## Which biaxial strain in the (11-20) plane brings ZnS (P6_3mc) to the target volume per atom?

At which biaxial strain in the (11-20) plane does the volume per atom of ZnS (P6_3mc) come to 19.91 Å³, within 0.06 Å³? We answer this with MACE-MPA-0 calculations in MACE. We can only run the calculation at -2.4, -1.2, 0, +1.2 and +2.4 %.

At 0 %, the first run gives 20.22 Å³.

So far the result is too high. We know that stretching a crystal usually gives it more volume, and that points the search toward -2.4 %. The run with -2.4 % gave 19.69 Å³.

Following a straight line through the last two runs, the target falls at about -1.4 %. So the next run is at -1.2 %, the nearest available setting, giving 19.95 Å³.

This is close enough to the target of 19.91 Å³, and the search ends after three runs.